Searching crystals that contain lanthanum for a wanted maximum zone-centre phonon frequency without LO shift

Question for this entry: which of the 17 crystals that contain lanthanum reaches a maximum zone-centre phonon frequency without LO shift of 768.1 cm⁻¹ (within 10.0 cm⁻¹)? Each candidate gets its own PET-MAD-S 1.6 calculation in UPET 0.3.1.

Earlier calculations give the following volumes per atom for the candidates:

| candidate | structure | volume per atom (Å³) |
|---|---|---|
| NaLaTeSe | R3m | 31.2 |
| LaAg3B2 | P6/mmm | 15.9 |
| LaZn2Si2 | Imm2 | 18.4 |
| LaYNi2Se6 | P4/mmm | 20.9 |
| LaYMgOs | F-43m | 23.5 |
| Li2La | P6/mmm | 26.5 |
| LaNbSi2 | Pmn2_1 | 19.5 |
| La2InAgSb4 | P-4m2 | 28.1 |
| LiLaW2Se8 | I-4 | 27.1 |
| La2AsClF2 | P4mm | 20.4 |
| LaAu3 | Fm-3m | 22.2 |
| LaAlO3 | I4/mcm | 10.8 |
| BaLaAl2Ge2 | Pmm2 | 25.8 |
| LiLaPbP2 | Pmmm | 22.1 |
| La2Pd3IrSn4 | P4mm | 22.5 |
| BaLaMg4 | F-43m | 31.1 |
| LaYCuS4 | I4mm | 20.3 |

Previous results for crystals that contain lanthanum link a larger volume per atom with a lower maximum zone-centre phonon frequency without LO shift in most cases, and I choose the next candidate with that in mind.

I started with Li2La and got 302.2 cm⁻¹.

Below target. Next candidate: LaAlO3, volume per atom 10.8 Å³, which is smaller. It gives 773.8 cm⁻¹.

Good enough: this crystal meets the target, and it took two runs.